Aim: the share of S replaced by Te that brings the formation energy of GeSn3Se4S4 (single layer) to -0.1509 eV/atom, within 0.0100 eV/atom. Method: PBEsol in VASP. My calculations are restricted to the settings 0, 25, 50, 75 and 100 %, so I cannot evaluate any value in between.

The first run, at 0 %, gives -0.3040 eV/atom. I began at the extreme setting of the range. That result fell short of the target, which leaves only the settings on one side. With 25 % I get -0.2564 eV/atom. The linear estimate from the last two runs is about 80 %. The closest setting is 75 %. It gives -0.1536 eV/atom. This is close enough to -0.1509 eV/atom, so no further run is needed.